# Finding a crystal with a given band gap on the k-point mesh among crystals of space group Cm

This section identifies which of 12 crystals of space group Cm has a band gap on the k-point mesh of 2.11 eV, within 0.06 eV. We calculated candidates one by one with PBE+U in VASP 6.6.1. Gaps under 0.1 eV are given as zero.

For each candidate, the formation energy is known from earlier calculations, as shown in the following table.

```json
[
  {"candidate": "KVAlO4", "formation energy (eV/atom)": -2.74},
  {"candidate": "Ta4Fe3O13", "formation energy (eV/atom)": -2.68},
  {"candidate": "Na8Mn2Cu3O10", "formation energy (eV/atom)": -1.56},
  {"candidate": "Cs2V4CrO13", "formation energy (eV/atom)": -2.31},
  {"candidate": "MgZn8NiO10", "formation energy (eV/atom)": -1.83},
  {"candidate": "VAgO3", "formation energy (eV/atom)": -1.74},
  {"candidate": "Co3BSbO7", "formation energy (eV/atom)": -1.72},
  {"candidate": "Mn3GaInO6", "formation energy (eV/atom)": -2.05},
  {"candidate": "Mn7SbO12", "formation energy (eV/atom)": -1.92},
  {"candidate": "Rb6MnFeO5", "formation energy (eV/atom)": -1.46},
  {"candidate": "Cr2FeCo3O8", "formation energy (eV/atom)": -1.58},
  {"candidate": "Rb2VW3O12", "formation energy (eV/atom)": -2.34}
]
```

For crystals of space group Cm, earlier results show that the band gap on the k-point mesh is mostly smaller where the formation energy is higher. The search made use of this.

For Cr2FeCo3O8, the first candidate, the band gap on the k-point mesh is 0.51 eV. The value is too low. The next candidate, Ta4Fe3O13, has a lower formation energy of -2.68 eV/atom and gives 2.13 eV. Ta4Fe3O13 meets the target with 2.13 eV, after two runs.